## Selecting a crystal from films that contain hafnium by its work function

Among 10 films that contain hafnium, I look for one whose work function is 4.8 eV within 0.1 eV. Each candidate gets its own PBE calculation in VASP 6.6.1. For each candidate, the mean nearest-neighbour distance from earlier calculations is:

| candidate | crystal structure | film | mean nearest-neighbour distance (Å) |
|---|---|---|---|
| HfTi3N4(010) | C2/m | 6.1 Å | 2.0230 |
| Hf2S(10-10) | P6_3/mmc | 5.9 Å | 2.5373 |
| Hf2TiVSi4(100) | – | 7 Å, V at the surface | 2.4884 |
| ZrHfSe4(11-20) | R-3m | 7.5 Å | 2.6490 |
| ZrHfTi2Si4(010) | – | 10 Å, Zr at the surface | 2.5193 |
| HfNiSn(110) | half-Heusler | 10.8 Å | 2.5894 |
| HfPd3(0001) | P6_3/mmc | 20.9 Å | 2.7670 |
| ZrHfCN(110) | P4/mmm | 9.2 Å | 2.2200 |
| Hf2FeCoSi2(110) | – | 8 Å, Fe at the surface | 2.3991 |
| HfNb2C3(100) | C2/m | 9.6 Å | 2.1850 |

I choose the next candidate using a trend seen earlier for films that contain hafnium: where the mean nearest-neighbour distance is larger, the work function is mostly larger as well.

The search begins with HfNb2C3(100). Its work function is 3.7 eV. Too low, so I move to a larger mean nearest-neighbour distance and pick ZrHfSe4(11-20) (2.6490 Å). The result is 4.8 eV. This crystal meets the target, and I end the search.